# Search over thickness of a film with (001) faces for a given mean nearest-neighbour distance of MgS (rock salt)

Which thickness of a film with (001) faces brings the mean nearest-neighbour distance of MgS (rock salt) to 2.5447 Å, within 0.0008 Å? Calculations with SCAN, done in VASP, settle this. The available settings are 7.8, 10.4, 12.9 and 15.5 Å. No other setting can be run.

The search starts at 12.9 Å. The result is 2.5516 Å.
Above the target. One point gives no direction. Second run at 10.4 Å: 2.5473 Å.
Right direction, too short a step. Next run further on, at 7.8 Å: 2.5442 Å.
This is close enough. The search stops.

Each run described above appears in the table, in the order in which it was made.

| thickness (Å) | mean nearest-neighbour distance (Å) |
|---|---|
| 12.9 | 2.5516 |
| 10.4 | 2.5473 |
| 7.8 | 2.5442 |